### Adjusting biaxial strain in the (0001) plane to reach a specified density in ZrHfTiN3 (P3m1)

For ZrHfTiN3 (P3m1), the biaxial strain in the (0001) plane is varied until the density comes to 9.325 g/cm³, within 0.030 g/cm³. The calculations use PBEsol in VASP 6.6.1. Runs are possible at -3, -1.5, 0, +1.5 and +3 % only.

At 0 %, the result is 9.177 g/cm³. The current value is too low. Since stretching a crystal usually lowers its density, the next run uses -1.5 %, which gives 9.337 g/cm³.

That meets the target of 9.325 g/cm³. Search complete. For exactly 9.325 g/cm³, interpolation between the runs gives about -1.39 %.